Using MACE-MPA-0 in MACE, we calculate the maximum zone-centre phonon frequency without LO shift of 12 crystals of space group C2/m that contain oxygen in sequence until one reaches 518.6 cm⁻¹ within 20.0 cm⁻¹. Below, each candidate is given with its mean nearest-neighbour distance from prior calculations.

```
candidate,mean nearest-neighbour distance (Å)
Mg3CuO4,2.0984
BaWP2O8,1.6890
LiAu7O4,2.0106
La2AlRuO6,2.0301
BaAu2PbO4,2.1232
Ti2TaNbO8,2.0114
La4CoPdO8,2.1493
Ta3NbO8,2.0120
KScHf2O6,2.0730
In3Ag5O4,2.1612
ScAlCu2O4,1.8947
ZrSiO4,1.7646
```

The choice of the next candidate follows a trend seen in earlier results for crystals of space group C2/m that contain oxygen: a larger mean nearest-neighbour distance mostly accompanies a lower maximum zone-centre phonon frequency without LO shift. We start with Ta3NbO8, which gives 620.7 cm⁻¹. The value is too high. Next comes Mg3CuO4, with a larger mean nearest-neighbour distance of 2.0984 Å, giving 511.4 cm⁻¹. No further candidates need to be examined, since this crystal meets the tolerance.